Using LDA in VASP, I searched for the biaxial strain in the (0001) plane at which the calculated strain normal to the plane of Mg2ZnO3 (P3m1) equals -2.625 % to within 0.200 %. Calculations can be carried out only at the following settings: -1.6, -0.8, +0.8 and +1.6 %.

I began at -1.6 % and obtained 1.921 %. The value obtained so far was too high. Since a crystal that is stretched in a plane usually gets thinner across it, I chose +0.8 % as the next setting, which gave -1.140 %.

The last two runs, joined by a straight line, point to about +1.96 %. At +1.6 %, the closest available setting, I obtained -2.502 %. This is close enough to -2.625 % to fall within the tolerance, so no further runs were needed.